## Looking for a target maximum atomic spin moment among crystals of two elements

Using revTPSS in VASP, we calculate the maximum atomic spin moment of 8 crystals of two elements one by one until one comes within 0.200 μB of 3.364 μB.

From previous calculations, we already know the volume per atom of every candidate. They are listed below.

\begin{tabular}{lrr}
\hline
candidate & structure & volume per atom (Å³) \\
\hline
MnFe & CsCl type & 10.7 \\
GaFe3 & Cu3Au type & 11.7 \\
GdBi & rock salt & 31.6 \\
CoPd & R-3m & 12.8 \\
TiMo & P4/mmm & 16.0 \\
AlCo & CsCl type & 11.2 \\
NdO & zinc blende & 20.6 \\
TbO & rock salt & 14.0 \\
\hline
\end{tabular}

In earlier results for crystals of two elements, the crystals with a larger maximum atomic spin moment were mostly the ones with a larger volume per atom, so we use the volume per atom to guide the search.

The first candidate is CoPd, and its maximum atomic spin moment comes out as 1.908 μB. That is too low. The next candidate, TiMo, has a larger volume per atom (16.0 Å³) and gives 0.239 μB. The result for TiMo moved away from the target, against the rule of thumb, so the volume per atom is not all that counts here. We carry on with the search. Since that falls short, we go for a larger volume per atom. NdO, with a volume per atom of 20.6 Å³, gives 3.241 μB. This crystal meets the target of 3.364 μB within the tolerance, and the search ends.